The aim was to find the biaxial strain in the (0001) plane at which the volume per atom of Hg2SeS (P3m1) reached 29.33 Å³, within 0.08 Å³. This was answered with PET-OMat-S calculations in UPET 0.3.1. Only the settings -2.4, -1.2, 0, +1.2 and +2.4 % were available for the runs.

The run at 0 % came first and gave 28.89 Å³. The result up to this point was too low, and stretching a crystal usually gives it more volume. The search therefore went on with +2.4 %, which gave 29.75 Å³.

A straight line through the last two runs reached the target at about +1.2 %. The nearest setting available, +1.2 %, gave 29.31 Å³. That met the target of 29.33 Å³ within the tolerance, so the search stopped.

Each run described above appears below, in the order in which it was made.

| strain (%) | volume per atom (Å³) |
|---|---|
| 0 | 28.89 |
| 2.4 | 29.75 |
| 1.2 | 29.31 |